Matching a set minimum direct gap across crystals that contain bismuth

Candidates are calculated one after another until one has a minimum direct gap of 3.4 eV, within 0.1 eV. The pool holds 13 crystals that contain bismuth. The method is PBE0@PBE in GPAW. These calculations start from structures relaxed with PBE.

The following table lists each candidate with its mean atomic mass.

```
candidate           mean atomic mass (u)
RbBiO2 (R-3m)                      81.61
NaBiF4 (R-3m)                      51.33
Bi2AsPO8 (C2)                      54.32
TaPb2BiO6 (Amm2)                   90.03
LaAl2BiO6 (I-42m)                  49.78
CaBi2O4 (spinel)                   74.58
Bi2O3 (P-3m1)                      93.19
KSrHfBiO6 (F-43m)                  61.02
Bi2SeO2 (I4/mmm)                  105.79
Ba2ZnBiSb (Ima2)                  134.16
LaGa2BiO6 (P4/mmm)                 58.33
BiS2 (C2/m)                        91.03
KHf2BiO6 (P4/mmm)                  70.11
```

Among crystals that contain bismuth, a higher mean atomic mass mostly goes with a smaller minimum direct gap. This rule comes from earlier results. It is used to pick the next candidate. The first candidate is LaAl2BiO6. Its minimum direct gap comes out as 4.7 eV. The target is lower. Hence CaBi2O4 is tried, whose mean atomic mass is higher at 74.58 u. Its value is 3.5 eV. This crystal is the one that was looked for.